The task is to find, among 13 crystals of space group P3m1, one with an elastic constant C33 of 86 GPa within 8 GPa. Candidates are calculated one by one with MACE-MPA-0+D3(BJ) in MACE.

Each candidate's mean nearest-neighbour distance, as found in earlier calculations, appears in the table below.

```
candidate   mean nearest-neighbour distance (Å)
Al4SbAs2P                                2.4382
AlIn2AsP2                                2.4949
BiPTe2                                   2.9037
CdHgSeS                                  2.5921
Ba2SrTi3O9                               2.0629
AlBN2                                    1.6294
Mg3Zn2CdS6                               2.3916
AlGa2As3                                 2.4532
GaTlSeS                                  2.5367
WMo3TeS7                                 2.4369
AlGaSeS                                  2.3906
Mg3BeO4                                  1.8438
BaSiN2                                   1.9431
```

Earlier results for crystals of space group P3m1 show that those with a larger mean nearest-neighbour distance mostly have a lower elastic constant C33. This guides the choice among the candidates. The search starts with BaSiN2, which gives 208 GPa. The result is too high. A crystal with a larger mean nearest-neighbour distance follows, Ba2SrTi3O9 at 2.0629 Å, and gives 253 GPa. This goes against the rule of thumb: the value for Ba2SrTi3O9 lies further from the target. Other factors besides the mean nearest-neighbour distance play a part. To lower the result, a crystal with a larger mean nearest-neighbour distance is taken: Al4SbAs2P (2.4382 Å). Its result is 162 GPa. Drawing a straight line through the last two results gives a mean nearest-neighbour distance of about 2.7516 Å. BiPTe2, with 2.9037 Å, lies nearest and yields 53 GPa. The result is too low. A crystal with a smaller mean nearest-neighbour distance follows, CdHgSeS at 2.5921 Å, and gives 81 GPa. CdHgSeS meets the target with 81 GPa, after five runs.